## Selection of a crystal with a required maximum zone-centre phonon frequency without LO shift from crystals of space group C222_1

This entry records the search for a crystal, among 10 crystals of space group C222_1, with a maximum zone-centre phonon frequency without LO shift of 381 cm⁻¹, within 20 cm⁻¹. The maximum zone-centre phonon frequency without LO shift is calculated with MACE-MPA-0 in MACE, one candidate at a time.

For all candidates, the mean atomic mass is available in advance, as shown below.

```
candidate   mean atomic mass (u)
AlGaBN3                    24.92
TaAl3O7                    33.99
GePb3C2                   119.71
GaIn2P3                    65.38
NaLiAl2O4                  18.49
NaLiAl2Se4                 49.97
Na2MgSiO4                  20.30
Sc3TaO7                    38.89
Na2CdSiO4                  31.31
Na2HgSiO4                  42.33
```

In earlier results for crystals of space group C222_1, those with a higher mean atomic mass have, for the most part, a lower maximum zone-centre phonon frequency without LO shift. The selection of candidates takes this into account. Calculated first, NaLiAl2O4 gives a maximum zone-centre phonon frequency without LO shift of 840 cm⁻¹. With the value too high, GaIn2P3 is chosen next for its higher mean atomic mass of 65.38 u. The calculation returns 336 cm⁻¹. A straight line through the last two results puts the target at a mean atomic mass of about 61.19 u. Among the remaining candidates, NaLiAl2Se4 comes nearest, with 49.97 u, and it gives 378 cm⁻¹. The deviation from the target is within the tolerance, which identifies this crystal as the one sought.